For ZrHf (WC type), the thickness of a film with (11-20) faces giving a mean nearest-neighbour distance of 3.0676 Å, within 0.0030 Å, is located through PET-OMat-S calculations in UPET 0.3.1. Calculations can be set up at 4.8, 6.3, 7.9 and 9.5 Å and at no other settings.

Run 1 is at 4.8 Å: 2.9620 Å.

The opening run at the end of the available range fell short of the target. With one side excluded, 7.9 Å is tried next. It gives 3.0661 Å.

That meets the target within the tolerance. The search stops here after two runs.